## Target density for CsScTl2F6 (I4/m): search over the pressure

This page records a search for the pressure that gives CsScTl2F6 (I4/m) a density of 6.1 g/cm³, within 0.1 g/cm³. All runs were made with r2SCAN in VASP. No settings other than 0, 2, 4 and 8 GPa are accessible for the runs.

At 0 GPa, a value of 5.8 g/cm³ is found in the first run. Because pressure raises the density, a value that is too low indicates on which side the next setting should lie. The setting 4 GPa was taken and yielded 6.3 g/cm³. Linear estimation from the last two runs points to about 2.4 GPa, so 2 GPa is used as the nearest setting. This yields 6.1 g/cm³. This result is accepted, as it falls within the tolerance of the target. The search required three runs.